We search for the biaxial strain in the (001) plane that brings the volume per atom of Ga2SbAs (Pmm2) to 27.444 Å³. The tolerance is 0.060 Å³. All runs use PBE in GPAW. Runs are possible only at -2, -1, 0, +1 and +2 %.

At 0 %, the first run yields 26.892 Å³. The value so far is too low. We know that stretching a crystal usually gives it more volume. This points to +2 % as the next setting. It gives 27.480 Å³. This is within the tolerance of the target, 27.444 Å³. The search ends here, after two runs.